# Matching a wanted minimum direct gap within a set of crystals that contain aluminium

We search among 11 crystals that contain aluminium for one with a minimum direct gap of 2.908 eV. A difference of 0.200 eV is allowed. Each candidate is calculated in turn with r2SCAN in VASP 6.6.1.

The table shows the volume per atom for each candidate. These values come from earlier calculations.

| candidate | structure | volume per atom (Å³) |
|---|---|---|
| AlGa3Sb3P | Pmm2 | 26.602 |
| Hf2Al3C2N3 | Imm2 | 10.269 |
| Sc3AlN4 | P2_1/m | 10.687 |
| Lu2YAlO6 | R-3 | 12.311 |
| YSc2Al2N5 | C2/m | 10.908 |
| AlGa3InSb5 | R3m | 30.235 |
| Al2Ga4As3P3 | P1 | 21.506 |
| AlIn5Sb6 | P3m1 | 34.207 |
| Al4GeO8 | C2/m | 9.881 |
| Al3Ga2Sb4P | R3m | 27.331 |
| AlGaIn6Se8 | Amm2 | 28.296 |

Earlier results for crystals that contain aluminium show a pattern. Those with a larger volume per atom mostly have a smaller minimum direct gap. We use this to choose the next candidate.

1. We start with Lu2YAlO6. The result is 4.629 eV.
2. This is too high. So we pick a crystal with a larger volume per atom: AlGa3Sb3P, with 26.602 Å³. It gives 0.508 eV.
3. The value is below the target. Next comes Al2Ga4As3P3, whose volume per atom is smaller at 21.506 Å³. The result is 1.828 eV.

After three runs, the search stops. The results and the search rule point to a volume per atom between 12.311 Å³ and 21.506 Å³. None of the remaining candidates lies there. The nearest value came from Al2Ga4As3P3: 1.828 eV.